### Selecting from crystals that contain scandium a crystal of given effective electron mass

To identify, among 10 crystals that contain scandium, a crystal with an effective electron mass of 0.12 mₑ to within 0.02 mₑ, PBE calculations in ABINIT are carried out for one candidate after another. Before these calculations, the structures were relaxed using PBEsol.

Earlier calculations give the minimum direct gap of each candidate, as listed in the table below.

```
candidate,minimum direct gap (eV)
Sc4InN5 (I4/m),1.524
ScInN2 (R-3m),2.551
ScAlN2 (R-3m),2.580
ScInN2 (P4/mmm),0.916
ScTaO4 (P-4m2),3.058
ScInN2 (P2/m),1.432
ScGaN2 (R-3m),2.896
YSc2GaN4 (C2/m),1.189
ScGaO3 (R3c),4.016
YScGaN3 (P3m1),1.799
```

Which candidate to try is decided with reference to crystals that contain scandium, for which earlier work shows that a larger minimum direct gap is mostly accompanied by a larger effective electron mass.

First in line is ScInN2 (P2/m), with a calculated effective electron mass of 0.30 mₑ. Being too high, the result points towards a smaller minimum direct gap. The choice falls on ScInN2 (P4/mmm) (0.916 eV), which gives 0.11 mₑ. This crystal therefore meets the requirement, and the search is complete.